Locating the biaxial strain in the (0001) plane at which WS2 (P6_3/mmc) reaches a target density

Calculations with CHGNet 0.3.0+D3(BJ) in the chgnet package determine the biaxial strain in the (0001) plane at which WS2 (P6_3/mmc) has a density of 7.65 g/cm³, to within 0.02 g/cm³. The available settings are limited to -2, -1, 0, +1 and +2 %.

Starting at 0 %, the calculation gives 7.73 g/cm³. Current result: too high. Because stretching a crystal usually lowers its density, the search moves to +2 %. Result: 7.56 g/cm³. The last two runs, joined by a straight line, put the target near +0.9 %. The run at +1 %, the closest setting available, gives 7.66 g/cm³. The result lies within tolerance. Total: three runs.